# Selecting a crystal by maximum zone-centre phonon frequency without LO shift from crystals of two elements

The task is to find, among 13 crystals of two elements, one with a maximum zone-centre phonon frequency without LO shift of 463 cm⁻¹ within 10 cm⁻¹. Candidates are calculated one by one with PBE+D2 in Quantum ESPRESSO. The table gives the volume per atom of the candidates, known from earlier calculations.

```
candidate     structure  volume per atom (Å³)
AlNi          CsCl type                  11.7
TiN           rock salt                   9.5
ZrN           rock salt                  12.1
GaP            wurtzite                  19.8
MgCl2              R-3m                  22.8
Rb2S       antifluorite                  37.9
AlN           rock salt                   8.3
Rb2Te      antifluorite                  50.2
Li2Te      antifluorite                  22.3
AlN            wurtzite                  10.6
MgO           rock salt                   9.3
NiGe          CsCl type                  12.7
ScAl3        Cu3Au type                  17.2
```

The search is guided by a trend seen in earlier results for crystals of two elements: where the volume per atom is larger, the maximum zone-centre phonon frequency without LO shift is mostly lower.

The calculation for Rb2Te comes first and yields 106 cm⁻¹. This is too low, so the next candidate has a smaller volume per atom: MgCl2, at 22.8 Å³. It gives 341 cm⁻¹. A linear estimate from the last two results points to a volume per atom of about 8.6 Å³. The closest remaining candidate is AlN (rock salt), at 8.3 Å³, which gives 461 cm⁻¹. The result lies within the tolerance, so this crystal is the one sought. The search took three runs.